At which biaxial strain in its plane does the mean nearest-neighbour distance of Al5InTe3Se3 (single layer) reach 2.5909 Å, give or take 0.0020 Å? Calculations with MACE-MPA-0 in MACE can answer that. The possible settings are 0, +1, +2 and +4 %. Runs at other values are not an option.

The first run, at 0 %, gives 2.5572 Å. With the current value too low, we can use a simple physical fact. Stretching a crystal usually moves its atoms apart. Following this, the search moves to +2 % and obtains 2.5739 Å. The last two runs, joined by a straight line, reach the target at roughly +4.0 %. So the next run is at +4 %, the nearest setting available, giving 2.5912 Å. That is close enough, and the search ends.